### A search among crystals that contain zinc for a given elastic constant C12

The task is to find, among 13 crystals that contain zinc, one with an elastic constant C12 of 60 GPa ± 2 GPa. Candidates are calculated one by one with vdW-DF-cx in SIESTA.

Earlier calculations provide the mean nearest-neighbour distance of every candidate. The table shows them.

```
candidate,mean nearest-neighbour distance (Å)
Zn2BrN (P3m1),2.0920
CdZnS2 (P3m1),2.3989
MgZnSe2 (R-3m),2.6999
ZnCdTe2 (P3m1),2.7148
CaZnTe2 (R-3m),2.9769
ZnSe (zinc blende),2.4459
ZnGeN2 (R3m),1.8932
ZnAg2SnS4 (I-42m),2.4203
TiZnCu2S4 (I-42m),2.2934
ZnCdSe2 (P3m1),2.5237
Zn2IN (P3m1),2.1541
Zn6Mo (Fm-3m),2.6719
MgZnSe2 (P3m1),2.5099
```

Among crystals that contain zinc, those with a larger mean nearest-neighbour distance mostly have a lower elastic constant C12. Earlier results show this. The search uses it. The search starts with MgZnSe2 (R-3m). The result is 49 GPa. That is too low. The next candidate has a smaller mean nearest-neighbour distance. It is ZnCdSe2, at 2.5237 Å, and it gives 45 GPa. The rule of thumb fails for ZnCdSe2, since the result moved away from the target. More than the mean nearest-neighbour distance plays a role. The search goes on. Since the value is too low, the search moves to a smaller mean nearest-neighbour distance and takes TiZnCu2S4 (2.2934 Å), which yields 85 GPa. A straight line through the last two results puts the target at a mean nearest-neighbour distance of about 2.4373 Å. Of the candidates left, ZnSe is closest, at 2.4459 Å. It gives 60 GPa. This is the crystal sought. The search took four runs.